Goal: among 11 crystals that contain ruthenium, one with a heat capacity at 300 K of 16.47 J/(K·mol of atoms), within 0.05 J/(K·mol of atoms). The heat capacity at 300 K is calculated per candidate with PET-OMAD-S in UPET.

Known values of the mean nearest-neighbour distance from earlier calculations are given for all candidates in the table below.

```json
[
  {"candidate": "YRu2Ge2", "structure": "I4/mmm", "mean nearest-neighbour distance (Å)": 2.572},
  {"candidate": "BaRu2As2", "structure": "I4/mmm", "mean nearest-neighbour distance (Å)": 2.619},
  {"candidate": "Al3NiRhRu", "structure": "P4mm", "mean nearest-neighbour distance (Å)": 2.527},
  {"candidate": "TiTaRuW", "structure": "F-43m", "mean nearest-neighbour distance (Å)": 2.709},
  {"candidate": "Ti4BeRu3", "structure": "Im-3m", "mean nearest-neighbour distance (Å)": 2.620},
  {"candidate": "RuSiO4", "structure": "I4_1md", "mean nearest-neighbour distance (Å)": 1.806},
  {"candidate": "Ti2RuMo", "structure": "P4/mmm", "mean nearest-neighbour distance (Å)": 2.659},
  {"candidate": "TiAlRu2", "structure": "Heusler", "mean nearest-neighbour distance (Å)": 2.606},
  {"candidate": "NbRuSb", "structure": "half-Heusler", "mean nearest-neighbour distance (Å)": 2.651},
  {"candidate": "TiRu4Si3", "structure": "Im-3m", "mean nearest-neighbour distance (Å)": 2.541},
  {"candidate": "Pd3Ru", "structure": "Cu3Au type", "mean nearest-neighbour distance (Å)": 2.717}
]
```

For crystals that contain ruthenium, earlier results link a larger mean nearest-neighbour distance to a higher heat capacity at 300 K in most cases. The choice of candidates follows this rule. Starting with NbRuSb, we get 23.68 J/(K·mol of atoms). This is too high, so the next candidate has a smaller mean nearest-neighbour distance: RuSiO4, with 1.806 Å. It gives 16.47 J/(K·mol of atoms). This is the crystal the search was looking for.